Let me now determine at which biaxial strain in the (001) plane the volume per atom of HfTiN2 (P4/mmm) equals 11.00 Å³ to within 0.04 Å³. I calculate it with PET-OMat-S, running UPET. The runs I have available cover -1.5, 0, +1.5 and +3 % and nothing in between.

Starting at 0 %, I find 10.78 Å³. Since the value is too low and stretching a crystal usually gives it more volume, I shift to +1.5 %. The result there is 11.02 Å³. That is within the tolerance, so I stop here. For exactly 11.00 Å³, interpolation between the runs gives about +1.38 %.